The aim here is to find the biaxial strain in the (001) plane at which Y2CdS4 (spinel) has a volume per atom of 25.78 Å³, within 0.04 Å³, using r2SCAN calculations in the unnamed code. The workflow supports runs at the following settings only: -3, -1.5, 0, +1.5 and +3 %.

A first calculation at -1.5 % returns 25.11 Å³. At this point the result is too low. It is known that stretching a crystal usually gives it more volume, so the search moves to 0 %, obtaining 25.42 Å³.

Drawing a straight line through the two most recent points suggests about +1.7 %. The closest setting that can be used is +1.5 %, yielding 25.68 Å³. Still short of the target, although the direction was correct. A run further on, at +3 %, returns 25.90 Å³. As the neighbouring settings +1.5 % and +3 % bracket 25.78 Å³ but both miss the tolerance, the search closes without a result. The nearest value is 25.68 Å³, obtained at +1.5 %, and a straight line between the two results meets the target at approximately +2.2 %.

The following table records each of the runs in turn, from first to last.

```
strain (%)  volume per atom (Å³)
-1.5                       25.11
0                          25.42
1.5                        25.68
3                          25.90
```